## Selection of a crystal with a given band gap from a set of crystals that contain tin

Calculations with mBJ in VASP are used to find, among 16 crystals that contain tin, a crystal whose band gap equals 0.461 eV to within 0.100 eV. Only one candidate is calculated at a time. The crystal structures were relaxed beforehand with PBEsol. The following table gives the known mean atomic mass of each candidate.

| candidate | mean atomic mass (u) |
|---|---|
| SiGe2SnO8 (C2) | 35.0 |
| Mg2CdSnO4 (Imm2) | 43.0 |
| Si2GeSnO8 (Immm) | 31.3 |
| ZrGe2SnO6 (Fm-3m) | 45.1 |
| ZrSnPb2O6 (P4/mmm) | 72.0 |
| MgZnGeSnO6 (R3) | 37.7 |
| Ge3SnO8 (C2/m) | 38.7 |
| ZnSnSb2 (I-42d) | 106.9 |
| MgSnO3 (Cm) | 38.2 |
| BaSrZrSnO6 (P4/mmm) | 53.1 |
| Mg2Zn4CdSnO8 (P1) | 41.8 |
| ZrHfSiSnO8 (Pmmm) | 45.4 |
| Sn2P2O7 (P2_1/c) | 37.4 |
| SiGeSn2N4 (Cm) | 49.3 |
| Sn4Se3S5 (Cm) | 72.7 |
| SrSnO3 (Imma) | 50.9 |

For crystals that contain tin, a higher mean atomic mass has been found in earlier results to go mostly with a smaller band gap, and the selection was guided accordingly. For SiGe2SnO8, the first candidate, the band gap is calculated to be 5.131 eV. A crystal with a higher mean atomic mass is required because the result lies above the target. ZnSnSb2, with a mean atomic mass of 106.9 u, is calculated next and gives 0.495 eV. As this value lies within the tolerance of the target, the search among the crystals was concluded with this candidate.